### Matching a target band gap within a set of crystals that contain nitrogen

The search covers 13 crystals that contain nitrogen. Target: a band gap of 2.510 eV, within 0.100 eV. Each run is one AM05 calculation in VASP 6.6.1 for one candidate. Before these calculations, the structures had been relaxed with r2SCAN. Known in advance: the mean atomic mass of each candidate. Here it is:

| candidate | mean atomic mass (u) |
|---|---|
| TaNbN2 (P3m1) | 75.5 |
| Nb5N6 (P6_3/mcm) | 49.9 |
| Y2C3N6 (C2/m) | 27.1 |
| YSc4AlN6 (Cm) | 31.6 |
| ZrTiN2O (I4mm) | 36.6 |
| GeN2 (Pa-3) | 33.5 |
| TaNbCN (P3m1) | 75.0 |
| Ge2SiN4 (Cc) | 32.8 |
| AlGaAsN (Pmm2) | 46.4 |
| Sc3N2 (R-3m) | 32.6 |
| Ti2N2O (Cmc2_1) | 27.9 |
| Ge3Sn3N8 (C2) | 49.0 |
| Al2Ga2PN3 (Cm) | 33.3 |

Earlier results for crystals that contain nitrogen give a useful rule. A higher mean atomic mass mostly comes with a smaller band gap. So the mean atomic mass guides the choice.

1. The search begins with Al2Ga2PN3, which gives 0.000 eV.
2. The result is below the target. Next: a crystal with a lower mean atomic mass, namely Y2C3N6 (27.1 u). Result: 2.451 eV.

That matches the target. The search stops here.